We look for the biaxial strain in the (0001) plane that brings the density of Bi2Te3 (R-3m) to 7.84 g/cm³, to within 0.01 g/cm³, with PBE+D3(BJ) calculations run in the unnamed plane-wave code. The available settings are -1.6, -0.8, 0, +0.8 and +1.6 %, and no others.

We start at 0 % and obtain 7.90 g/cm³. The current result is too high. Because stretching a crystal usually lowers its density, the step goes to +1.6 %. It gives 7.79 g/cm³. The linear estimate from the last two runs is about +0.87 %, so the next run is at +0.8 %, the closest available setting: 7.84 g/cm³. That meets the target 7.84 g/cm³ within the tolerance. Search complete after three runs.